## Dependence of the mean nearest-neighbour distance of WMoN2 (P-3m1) on biaxial strain in the (0001) plane

Target: mean nearest-neighbour distance of WMoN2 (P-3m1) equal to 2.1900 Å (tolerance 0.0008 Å). Varied: biaxial strain in the (0001) plane. Method: PBE, VASP 6.6.1. No runs are provided outside the set 0, +0.8, +1.6 and +2.4 %.

A first calculation at 0 % gives 2.1852 Å. Value so far: too low. Physically, stretching a crystal usually moves its atoms apart. The search therefore moves to +1.6 %, with the result 2.1949 Å.

A linear estimate based on the last two runs gives +0.79 %. The closest available setting is +0.8 %. It yields 2.1898 Å. The result matches 2.1900 Å within the tolerance. The search ends after three runs.